## A search among crystals that contain gallium for a given Young's modulus

We searched among 14 crystals that contain gallium for one with a Young's modulus of 53.87 GPa, within 7.00 GPa, calculating the Young's modulus with MACE-MPA-0 in MACE 0.3.16 for one candidate at a time. Earlier calculations provide the volume per atom for each candidate, and these values are collected in the following table.

```
candidate            structure  volume per atom (Å³)
Ga2Fe3Co3Ir2              P4mm                 12.71
GaFeO3                     R32                 10.34
Ga2HgPb2O6                R-3m                 17.66
AlGaInP3                  P3m1                 22.70
Mg3GaInO6                  R3m                 12.20
AlGa2InSb4                  P1                 31.32
LuGaO3        cubic perovskite                 10.97
GaFe5                     Cmmm                 12.16
Al2Ga5InAs8                 Cm                 24.28
Ca2LiGaO4               P4/mmm                 12.40
Ga2AgAuO4                P-6m2                 12.61
YGaO3                 P6_3/mmc                 12.78
Ga2BP3                    P3m1                 17.68
LiMgGa2                   P2/m                 17.52
```

Earlier results for crystals that contain gallium link a larger volume per atom to a lower Young's modulus in most cases, and this tendency served as a guide in choosing among them.

For the first candidate, LuGaO3, we obtain a Young's modulus of 235.36 GPa. As the value lies above the target, the search continued with Al2Ga5InAs8, which has a larger volume per atom of 24.28 Å³ and gives 79.43 GPa. The value exceeds the target, and we therefore selected AlGa2InSb4, whose volume per atom of 31.32 Å³ is larger. Its calculation gives 59.40 GPa. Its value matches the target of 53.87 GPa within the tolerance, so this is the crystal that was sought.